This search varies the strain along [010] under uniaxial stress for HfGe3O8 (Immm). The target is a minimum direct gap of 3.609 eV, give or take 0.010 eV. The calculations use GLLB-SC in GPAW. Before these calculations, the structures had been relaxed with PBEsol. Calculations can be done for -1.5, -0.75, 0, +0.75 and +1.5 % and for no other setting.

The search begins with a run at -1.5 %, which gives 3.706 eV. The first run sat at the edge of the available settings. Its value came out too high. All remaining candidates lie on one side, and 0 % is next. It yields 3.584 eV. The results at -1.5 % and 0 % bracket the target. So we try -0.75 %, which lies between them. The result is 3.642 eV. Neither -0.75 % nor 0 % gives a result within the tolerance. Their results lie on either side of 3.609 eV. Of the two, 0 % comes closer, with 3.584 eV. A straight line through both results meets the target at about -0.32 %.